Calculations with PBEsol in VASP 6.6.1 were used to find at which biaxial strain in the (0001) plane the in-plane stress of Zr3Mo3Si2 (R32) came to -2.9 GPa, within 0.6 GPa. Only the settings -2, -1, +1 and +2 % were open to calculation.

The search began at +1 %, where the calculation gave 2.7 GPa. The result up to this point was too high. Because more stretching needs more tensile stress, the setting was changed to -2 %. This gave -5.9 GPa. A straight line through the last two runs reached the target at about -1.0 %. The nearest available setting, -1 %, gave -2.9 GPa. The target of -2.9 GPa was thereby met within the tolerance, and the search ended after three runs.